Searching crystals that contain aluminium for a given density

Which of 11 crystals that contain aluminium has a density of 3.222 g/cm³, within 0.200 g/cm³? The density was calculated for one candidate at a time with PET-OMAD-S in UPET 0.3.1. Each candidate is listed below together with its known mean atomic mass.

| candidate | structure | mean atomic mass (u) |
|---|---|---|
| AlGaSbP | P222_1 | 62.36 |
| Al4SbP2N | Pmm2 | 38.21 |
| LaAl2Ge2 | P-3m1 | 67.63 |
| AlPS4 | I-4 | 31.03 |
| Al2In2As3P | Fmm2 | 67.42 |
| Al6Cu2Ir | P2/m | 53.47 |
| V3Al2WC2 | P3m1 | 51.83 |
| TaAl2 | Cmmm | 78.30 |
| Al4Sb3As | R3m | 68.52 |
| Al12Sb3As8P | Cm | 54.98 |
| Al2B2PN3 | Pmm2 | 18.57 |

Among crystals that contain aluminium, a higher mean atomic mass has in earlier results mostly gone together with a higher density, and the search makes use of this.

The first candidate is LaAl2Ge2, whose density comes out as 5.116 g/cm³.

The value lies above the target. V3Al2WC2, whose mean atomic mass is lower at 51.83 u, is therefore calculated next and gives 7.129 g/cm³.

The result for V3Al2WC2 does not follow the expected trend and moves away from the target. The mean atomic mass is therefore only a partial guide, and further candidates are considered. As the result exceeds the target, the search moves to a lower mean atomic mass. The next candidate, Al2B2PN3 (18.57 u), yields 3.233 g/cm³.

The result falls within the tolerance, so this crystal is the one that was looked for, and the search ends after three runs.